The pressure at which AlInAsP (Pmm2) reaches a given lattice parameter b

Question: at which pressure does the lattice parameter b of AlInAsP (Pmm2) reach 4.082 Å, within 0.001 Å? Calculations with PBE+D3(BJ) in Quantum ESPRESSO 7.5 answer it. The set of possible settings is fixed. It consists of 0, 0.5, 1 and 1.5 GPa.

Start at 0 GPa. Result: 4.092 Å. Because pressure usually shortens the lattice parameters and the current value is too high, the next setting to try is 0.5 GPa. This yields 4.082 Å. The tolerance is met. The search stops here.